# A screen of crystals of space group P4/mmm for a chosen Debye temperature

To find a crystal with a Debye temperature of 474.62 K (tolerance 10.00 K) among 12 crystals of space group P4/mmm, we calculated candidates individually with SevenNet-l3i5 in SevenNet 0.13.0. Below, the candidates are listed together with their volume per atom, taken from earlier calculations.

| candidate | volume per atom (Å³) |
|---|---|
| ZrVC2 | 11.280 |
| Ca3HgO4 | 14.422 |
| CsPbBrCl2 | 39.614 |
| Fe5Co4Pt | 11.152 |
| Ba2HfGeO6 | 13.775 |
| Ca2TiRuO6 | 11.893 |
| Mn2CoPd | 13.501 |
| LaGa2BiO6 | 11.925 |
| ZrAl6W | 16.167 |
| CdPbF4 | 15.827 |
| Ba2MnHgO4 | 18.573 |
| Cd4Te2SeS | 25.661 |

The choice of the next candidate was based on earlier results for crystals of space group P4/mmm, in which a larger volume per atom mostly accompanies a lower Debye temperature.

For ZrVC2, the first candidate, the calculated Debye temperature is 739.41 K.

Being too high, the value calls for a larger volume per atom. For Cd4Te2SeS, with 25.661 Å³, the result is 213.35 K.

Following the linear estimate of about 18.519 Å³ for the volume per atom, the next candidate was Ba2MnHgO4 (18.573 Å³), which yields 224.24 K.

Being too low, the value calls for a smaller volume per atom. For LaGa2BiO6, with 11.925 Å³, the result is 469.95 K.

The search among crystals stopped here, with the sought crystal identified after four runs.